Which of 10 crystals of space group Pmm2 that contain sulfur has a lattice parameter a of 4.22 Å, within 0.05 Å? The lattice parameter a is determined for one candidate at a time with UPET 0.3.1 using PET-MAD-S 1.6+D3(BJ). The following table records the mean atomic mass, already known for every candidate.

| candidate | mean atomic mass (u) |
|---|---|
| MgCd3Te2SeS | 90.97 |
| Cd3HgSe2S2 | 94.99 |
| MgZn2CdTeS3 | 61.41 |
| Be3HgSe2S2 | 56.21 |
| Be2Cd2SeS3 | 52.25 |
| TaReMo2S8 | 67.96 |
| Mg2Cd2Te2SeS | 79.96 |
| Cd2Hg2SeS3 | 100.14 |
| WMo3S8 | 60.68 |
| Mg2Zn2TeS3 | 50.39 |

Earlier results for crystals of space group Pmm2 that contain sulfur show that those with a higher mean atomic mass mostly have a larger lattice parameter a, and this trend guided the choice of candidates.

The search starts with TaReMo2S8, for which the calculation gives 3.19 Å.

Too low a result leads next to Cd2Hg2SeS3, whose mean atomic mass of 100.14 u is higher, and the calculation gives 4.21 Å.

The crystal thus satisfies the requirement, and the search concluded after two runs.